In this example, the question is at which thickness of a film with (100) faces the minimum direct gap of MgSiO3 (C2/m) reaches 3.199 eV, within 0.007 eV. To answer it, we run calculations with WC in SIESTA. For the geometry, the structures were taken as relaxed earlier with PBEsol. You cannot pick any value you like here. Runs are possible at 5.2, 10.3, 15.5 and 20.7 Å, and at no other settings.

Starting at 20.7 Å, the result is 3.218 eV. With the first run at the end of the range and its value too high, the settings on one side are all that is left. The run with 15.5 Å gives 3.200 eV. Since this lies within the tolerance, no further runs are needed.